We look for the pressure that brings the lattice parameter c of Li4BrCl3 (R-3m) to 34.1496 Å, within 0.1000 Å, using PBE calculations in ABINIT. Only the settings 0, 2, 4 and 8 GPa are available for calculation.

We start at 0 GPa and obtain 36.3424 Å. The value so far is too high. Since pressure usually shortens the lattice parameters, the next run moves to 2 GPa, which gives 35.6310 Å. A linear estimate from the last two results points to about 6.2 GPa. We run the closest setting, 8 GPa, and get 34.1976 Å. The value falls inside the tolerance around the target, which ends the search after three runs.